For SiC (zinc blende), the question was at which shear strain between [110] and [001] its mean nearest-neighbour distance would equal 1.864 Å, to within 0.001 Å. Runs with PBEsol+D3 in GPAW were made to answer it. Runs could be performed only at 0, +1.5, +3 and +4.5 %.

A first run was made at 0 % and gave 1.887 Å. At the outermost setting the value was too high. This left the settings on one side only, and of these +3 % was taken next. It gave 1.872 Å. A straight line through the last two runs reached the target at about +4.6 %. The nearest available setting was +4.5 %, which gave 1.864 Å. That value was close enough to 1.864 Å, and no further runs were made. In total the search took three runs.